The question was which of 12 films that contain aluminium has an ionisation energy of 5.475 eV, to within 0.060 eV. I calculated the ionisation energy for one candidate at a time with LDA in GPAW. Bear in mind that the structures were relaxed with a different method, r2SCAN, before these runs. The candidates' band gaps, from calculations done earlier, are set out in this table:

```json
[
  {"candidate": "Al2GaB3N6(10-10)", "crystal structure": "P31m", "film": "12.8 Å", "band gap (eV)": 2.6},
  {"candidate": "Ga3AlAs4(11-20)", "crystal structure": "P3m1", "film": "6.0 Å", "band gap (eV)": 0.9},
  {"candidate": "AlGaInP3(010)", "crystal structure": "Cm", "film": "7.9 Å", "band gap (eV)": 1.3},
  {"candidate": "Al2SiGeO7(010)", "crystal structure": "Cm", "film": "3.9 Å", "band gap (eV)": 1.0},
  {"candidate": "AlGa2SbAs2(11-20)", "crystal structure": "P3m1", "film": "4.1 Å", "band gap (eV)": 1.5},
  {"candidate": "Al2InSb3(010)", "crystal structure": "Imm2", "film": "20.0 Å", "band gap (eV)": 0.6},
  {"candidate": "Al2GaAs2P(010)", "crystal structure": "Imm2", "film": "5.9 Å", "band gap (eV)": 0.5},
  {"candidate": "Al2PN(11-20)", "crystal structure": "R3m", "film": "8.7 Å", "band gap (eV)": 0.7},
  {"candidate": "SrAl2GaAs(11-20)", "crystal structure": "P3m1", "film": "4.2 Å", "band gap (eV)": 0.7},
  {"candidate": "Al3SbAs2(110)", "crystal structure": "–", "film": "12 Å, Sb at the surface", "band gap (eV)": 0.5},
  {"candidate": "AlPO4(110)", "crystal structure": "C222_1", "film": "10.2 Å", "band gap (eV)": 5.2},
  {"candidate": "ScAl2GaO6(10-10)", "crystal structure": "P-3m1", "film": "10.9 Å", "band gap (eV)": 2.4}
]
```

Within films that contain aluminium, earlier results point to a higher ionisation energy for those with a larger band gap in most cases, so I used that as a guide.

The search began with AlPO4(110), giving 8.342 eV.

Being above the target, this pointed towards a smaller band gap, so I took AlGa2SbAs2(11-20) next, with a band gap of 1.5 eV, and got 5.444 eV.

This crystal fits the target, so no further candidates needed checking.